At what thickness of a film with (110) faces does the work function of AlCo (CsCl type) reach 4.800 eV within 0.008 eV? Runs with PBE in CP2K 2026.2 settle this. The crystal structures had been relaxed beforehand with PBEsol. Calculations are available only at 4, 6, 8 and 10 Å, so the answer must be chosen from these settings.

Starting at 6 Å gives 4.906 eV. The result lies above the target, but one run cannot tell which way the setting should move. A run at 10 Å gives 4.956 eV. The last step went the wrong way, so the next run is on the other side, at 4 Å. It gives 4.798 eV. The target of 4.800 eV is thereby reached within the tolerance, after three runs in total.

The table that follows gives each run in turn, from first to last.

```
thickness (Å)  work function (eV)
6                           4.906
10                          4.956
4                           4.798
```